I looked for a crystal among 11 crystals of two elements whose maximum zone-centre phonon frequency without LO shift is 178.3 cm⁻¹, allowing 9.0 cm⁻¹ either way, using PBEsol in VASP 6.6.1 on one candidate at a time. From earlier calculations I already have the volume per atom for every candidate, listed below.

| candidate | structure | volume per atom (Å³) |
|---|---|---|
| YCl3 | P6_3/m | 23.0 |
| HfPb | CsCl type | 22.6 |
| PdRh | P4/mmm | 14.0 |
| HfNb | P2_1/m | 19.3 |
| Cr2In | I4/mmm | 14.1 |
| HfAl | Cmcm | 18.5 |
| GeS | R3m | 19.3 |
| TiPd | CsCl type | 15.3 |
| MnPb | CsCl type | 20.7 |
| TiTa2 | Cmcm | 17.2 |
| FeNi | P4/mmm | 10.8 |

I rely on a trend seen in earlier results for crystals of two elements: those with a larger volume per atom mostly have a lower maximum zone-centre phonon frequency without LO shift.

My first calculation is for FeNi. The result is 300.2 cm⁻¹.

The result is too high. Next is TiPd, whose volume per atom is larger at 15.3 Å³, and it gives 175.2 cm⁻¹.

This is the crystal I was looking for.